The question was which of 10 crystals of space group Amm2 had a mean nearest-neighbour distance of 2.432 Å, within 0.030 Å. It was answered by PET-OMat-S calculations in UPET 0.3.1, one candidate after another.

Known values of mean atomic mass for the candidates are listed below.

```
candidate    mean atomic mass (u)
CrWB2                       64.36
Hf2NbGeO8                   54.21
SnTeO5                      46.62
Mg2CrMoO8                   27.05
NaYZr2O6                    39.03
Na2Ta2P3Cl3                 60.72
Cr3Pt2Re3                  138.10
Ba2VSbO6                    54.34
TaW3Mo2                    154.06
Co2Ni2Pd3Pt                 93.70
```

Earlier results for crystals of space group Amm2 showed that those with a higher mean atomic mass mostly had a larger mean nearest-neighbour distance. This guided the choice of candidates.

First, SnTeO5 was calculated, giving 1.924 Å.

The result was below the target, and the next candidate was chosen with a higher mean atomic mass. This was Co2Ni2Pd3Pt (93.70 u), which gave 2.624 Å.

Since the value was too high, CrWB2 was calculated next, as its mean atomic mass of 64.36 u was lower. The result was 2.033 Å.

The search ended without a match. Based on the results obtained and the rule that guided the search, the wanted crystal was expected to have a mean atomic mass between 64.36 u and 93.70 u, but none of the untried candidates fell in that range. The closest result was that of Co2Ni2Pd3Pt, at 2.624 Å.